### How the biaxial strain in the (001) plane changes the density of states near the Fermi level of Al4NiRhIr2 (P4mm)

Which biaxial strain in the (001) plane gives Al4NiRhIr2 (P4mm) a density of states near the Fermi level of 0.353 states/eV per atom? We accept any result within 0.004 states/eV per atom. To find out, we run PBE calculations in VASP. Keep in mind that only a few settings are available. They are 0, +0.75, +1.5 and +2.25 %.

We begin at 0 %. The first run gives 0.415 states/eV per atom.
The first run sat at one end of the range of settings, and its result came out too high. That leaves settings on one side only. The next run, at +0.75 %, gives 0.393 states/eV per atom.
Let us use a straight line through the last two results. It suggests about +2.11 %. The closest setting we can run is +2.25 %. The result there is 0.328 states/eV per atom.
A linear estimate from the last two runs points to about +1.67 %. We cannot use that exact value. The closest setting is +1.5 %, and it gives 0.352 states/eV per atom.
The result at +1.5 % is 0.352 states/eV per atom. That lies within the tolerance. The search ends here.